Here's the question. We have 12 crystals of space group R3. Which one has a volume per atom of 11.55 Å³, within 0.40 Å³? We calculate the volume per atom with PBE in the unnamed plane-wave code, one candidate at a time. We don't have to calculate the mean atomic mass. It's already known for every candidate:

```
candidate   mean atomic mass (u)
Ga3InO6                       42
Na2Nb2S3O3                    38
Ti2CoNiO6                     31
Co3NiSi3Ge                    49
Li2TaVO6                      34
GaIn3S6                       61
Ga7Sn                         76
KLiNbSbO6                     36
VAlNi2O6                      29
LuAl3O6                       35
FeCo3Si3Ge                    49
Sc2AlBiO6                     42
```

We look at earlier results for crystals of space group R3. Those with a higher mean atomic mass mostly show a larger volume per atom. So we choose with that in mind.

We start with Ti2CoNiO6. Its volume per atom comes out at 10.32 Å³. Below target. Next is LuAl3O6, whose mean atomic mass is higher, at 35 u. We get 9.82 Å³. The rule of thumb didn't hold for LuAl3O6. Its result is further from the target. The mean atomic mass alone doesn't decide it. We carry on. As the value is below the target, Ga3InO6 is chosen next for its higher mean atomic mass of 42 u. It yields 10.79 Å³. The value is too low, so we move to a higher mean atomic mass. We take Co3NiSi3Ge (49 u) and get 11.40 Å³. That does it. The value for Co3NiSi3Ge is 11.40 Å³, within range of 11.55 Å³.